### Data for Al2NiCuRu2 (P4mm): uniaxial stress against strain along [100] under uniaxial stress

For Al2NiCuRu2 (P4mm), the strain along [100] under uniaxial stress is to be found at which the uniaxial stress equals 1.4 GPa to within 0.2 GPa. The question is answered by calculations with MACE-MPA-0, using MACE 0.3.16. No settings other than -1, -0.5, +0.5 and +1 % were considered in the calculations.

A first run is made at +0.5 %. It gives 0.8 GPa. The next run used +1 %, which gave 1.5 GPa. This setting was chosen on the side indicated by physics, since more stretching needs more tensile stress and the preceding value was too low.

The target 1.4 GPa is thereby reached within the tolerance, and no further runs were made. An interpolation between the runs gives about +0.929 % for exactly 1.4 GPa.